Of 14 crystals that contain lutetium, which reaches a maximum zone-centre phonon frequency without LO shift of 731.94 cm⁻¹, within 30.00 cm⁻¹? Calculations with MACE-MPA-0 in MACE 0.3.16 answer this, one candidate at a time.

The table gives the bulk modulus of every candidate from earlier calculations.

<table>
<tr><th>candidate</th><th>structure</th><th>bulk modulus (GPa)</th></tr>
<tr><td>LuHg</td><td>CsCl type</td><td>71.01</td></tr>
<tr><td>Ba2LuTaO6</td><td>P4/mmm</td><td>138.29</td></tr>
<tr><td>LuAuO2</td><td>P6_3/mmc</td><td>131.84</td></tr>
<tr><td>Lu2CoIrC2</td><td>Pmmm</td><td>158.08</td></tr>
<tr><td>Lu2CoRuC2</td><td>Pmmm</td><td>149.71</td></tr>
<tr><td>LuZnAlPd</td><td>F-43m</td><td>103.42</td></tr>
<tr><td>LaLu2AlO6</td><td>Pmn2_1</td><td>123.02</td></tr>
<tr><td>LuNbSiGeO8</td><td>I-4m2</td><td>201.32</td></tr>
<tr><td>LuInCu2O4</td><td>P-3m1</td><td>117.33</td></tr>
<tr><td>NaLuZr2O6</td><td>Fm-3m</td><td>166.94</td></tr>
<tr><td>Lu3MgO</td><td>Pm-3m</td><td>80.78</td></tr>
<tr><td>GdLuO3</td><td>P3m1</td><td>152.01</td></tr>
<tr><td>LuGa3O6</td><td>R3</td><td>174.96</td></tr>
<tr><td>Lu2MgGa</td><td>Heusler</td><td>56.03</td></tr>
</table>

Earlier results for crystals that contain lutetium show that a higher bulk modulus mostly goes with a higher maximum zone-centre phonon frequency without LO shift. This guides the choice of candidates.

Starting with LaLu2AlO6 gives a maximum zone-centre phonon frequency without LO shift of 640.67 cm⁻¹.

The result lies below the target, so Ba2LuTaO6 is tried next, as its bulk modulus is higher (138.29 GPa). It gives 750.18 cm⁻¹.

The result is within the tolerance. This crystal is the one sought, found after two runs.